## AlBP2 (P3m1): mean nearest-neighbour distance against biaxial strain in the (11-20) plane

At what biaxial strain in the (11-20) plane does the mean nearest-neighbour distance of AlBP2 (P3m1) reach 2.0652 Å, within 0.0010 Å? To be settled by PBEsol calculations in Quantum ESPRESSO. Possible settings for the runs: -1, -0.5, 0, +0.5 and +1 % only.

The first calculation, at 0 %, comes out at 2.0794 Å. The result is too high, and stretching a crystal usually moves its atoms apart. Moved to −1 % accordingly, which gives 2.0651 Å. This is close enough to 2.0652 Å, so the search ends here, after two runs. By interpolation between the runs, the setting for exactly 2.0652 Å is about −0.993 %.